# Si (diamond): solving for the share of Si replaced by C at a wanted transverse speed of sound

For Si (diamond), I searched for the share of Si replaced by C that gives a transverse speed of sound of 8.35 km/s within 0.40 km/s, using PBEsol in Quantum ESPRESSO. There are no runs outside 0, 12.5, 62.5, 87.5 and 100 %, so intermediate settings cannot be checked.

A first run at 12.5 % yields 5.30 km/s. The value is below target. To find the direction, a second run at 62.5 % gives 8.17 km/s. That is close enough to 8.35 km/s to be within the tolerance, so no further runs are needed.